### Which share of Pd replaced by Ag gives FePd (R-3m) the wanted lattice parameter a

The question here is which share of Pd replaced by Ag brings the lattice parameter a of FePd (R-3m) to 2.684 Å, within 0.002 Å. I ran EAM in LAMMPS 22 Jul 2025 to find it. The available runs cover 0, 6.25, 12.5 and 25 % and nothing in between.

The first run, at 0 %, gives 2.668 Å. My first run used a setting at one end of the available range, and the value came out too low. That left only the settings on one side. I ran 6.25 % next, and it gave 2.674 Å. Drawing a straight line through the last two results puts the target at about 16.7 %. At 12.5 %, the nearest setting I can use, the result is 2.680 Å. The last step went the right way but not far enough, so I go further, to 25 %. It gives 2.690 Å. This search has no successful setting. Between the neighbouring settings 12.5 % and 25 % the result passes the target of 2.684 Å, but neither run lands within the tolerance. I record 12.5 %, at 2.680 Å, as the closest. A straight line between the two results crosses the target at about 17.5 %.